Among 9 films with (100) faces, one with an ionisation energy of 6.82 eV, within 0.07 eV, is sought. The ionisation energy is calculated for one candidate after another with PBEsol+D3 in GPAW. Prior to these calculations, the structures had been relaxed with PBEsol.

The table below lists the band gap of the candidates as known from earlier calculations.

```json
[
  {"candidate": "Ga2O3(100)", "crystal structure": "C2/m", "film": "17.9 Å", "band gap (eV)": 2.21},
  {"candidate": "Al3Sb2P(100)", "crystal structure": "Imm2", "film": "10.5 Å", "band gap (eV)": 0.60},
  {"candidate": "In2SeS(100)", "crystal structure": "Pmn2_1", "film": "6.0 Å", "band gap (eV)": 0.66},
  {"candidate": "AlGaS3(100)", "crystal structure": "C2/m", "film": "7.6 Å", "band gap (eV)": 0.66},
  {"candidate": "ZnGeN2(100)", "crystal structure": "Pna2_1", "film": "8.2 Å", "band gap (eV)": 1.20},
  {"candidate": "GaInO3(100)", "crystal structure": "C2/m", "film": "19.1 Å", "band gap (eV)": 1.61},
  {"candidate": "Ga3AsP2(100)", "crystal structure": "Imm2", "film": "5.8 Å", "band gap (eV)": 0.29},
  {"candidate": "AlGaInN3(100)", "crystal structure": "P2_1", "film": "9.8 Å", "band gap (eV)": 1.38},
  {"candidate": "SnO2(100)", "crystal structure": "P4_2/mnm", "film": "11.9 Å", "band gap (eV)": 1.30}
]
```

For films with (100) faces, a larger band gap has mostly been found together with a higher ionisation energy. The next candidate is chosen on this basis.

ZnGeN2(100) is calculated first and yields 5.65 eV.

This is too low, so a crystal with a larger band gap is taken next: Ga2O3(100), with 2.21 eV. It gives 7.08 eV.

The value lies above the target. The next candidate, GaInO3(100), has a smaller band gap (1.61 eV) and yields 6.78 eV.

The crystal sought is thus found after three runs.